Locating a target effective electron mass among crystals that contain aluminium

Which of 14 crystals that contain aluminium has an effective electron mass of 0.695 mₑ, within 0.030 mₑ? We answer this by calculating candidates one by one with LDA in FLEUR MaX-R8.1. The geometries used here come from an earlier relaxation with PBEsol.

The table below lists the band gap of each candidate, taken from earlier calculations.

| candidate | band gap (eV) |
|---|---|
| AlInO3 (R-3c) | 2.083 |
| ScAlN2 (P4/mmm) | 0.563 |
| ZnAl2Ga2CdO8 (Imm2) | 2.529 |
| BaAlGeH (P3m1) | 0.657 |
| Al2AsP (R3m) | 1.271 |
| YScAlGaN4 (Cm) | 1.202 |
| ZnAl2S4 (spinel) | 2.293 |
| AlIn4N5 (I4/mmm) | 0.348 |
| Ca2AlSbO6 (Fm-3m) | 2.651 |
| YAlO3 (Imma) | 4.314 |
| AlGa3SbP3 (R3m) | 0.409 |
| AlBP2 (P-4m2) | 0.527 |
| ScAl3O6 (R3) | 5.092 |
| Sc2AlGaN4 (R3m) | 0.624 |

Earlier results help here. Among crystals that contain aluminium, those whose band gap is larger mostly have an effective electron mass that is larger, and this guides the choice.

Starting with ScAlN2, we obtain 0.197 mₑ.

The result is too low. Following the rule of thumb, we pick AlInO3, which has a larger band gap of 2.083 eV, and obtain 0.283 mₑ.

This is too low, so we turn to a crystal with a larger band gap: Ca2AlSbO6, with 2.651 eV. It gives 0.337 mₑ.

The value lies below the target, so the next candidate should have a larger band gap. We choose YAlO3 (4.314 eV) and obtain 0.779 mₑ.

A search of this kind can end without a result, and this one did. The rule that steered the search, together with the values already obtained, places the wanted band gap between 2.651 eV and 4.314 eV. None of the remaining candidates lies in that interval, and the closest result, 0.779 mₑ, belonged to YAlO3.